Biaxial strain in the (001) plane needed for a target longitudinal speed of sound in GaAs (zinc blende)

Target: a longitudinal speed of sound of 4.81 km/s for GaAs (zinc blende), within 0.01 km/s. Setting varied: biaxial strain in the (001) plane. Method: PBEsol in Quantum ESPRESSO 7.5. Values are available at 0, +1.5, +3 and +4.5 %. Other settings have no entries.

At +4.5 %, the first run gives 4.61 km/s. The first run used a setting at one end of the range. Its result was too low. Only settings on one side are left. The next run uses +3 % and gives 4.72 km/s. By a straight line through the last two points, the target lies at about +1.8 %. Nearest setting: +1.5 %. Result: 4.82 km/s. This is within the tolerance. The search ends here.